A wanted uniaxial stress for TaGa (Cmmm) by adjusting the strain along [010] under uniaxial stress

Sought: the strain along [010] under uniaxial stress that brings the uniaxial stress of TaGa (Cmmm) to −0.429 GPa, within 0.050 GPa. Each run uses MACE-MPA-0 in MACE 0.3.16. Runs are restricted to -3, -1.5, +1.5 and +3 %, and the search is confined to these settings.

Starting at −3 %, the result is −0.529 GPa. It is known that more stretching needs more tensile stress. Because the current value is too low, the next run used −1.5 % and obtained −0.409 GPa.

This is within the tolerance. The search is complete after two runs. Between the runs, interpolation puts exactly −0.429 GPa at about −1.75 %.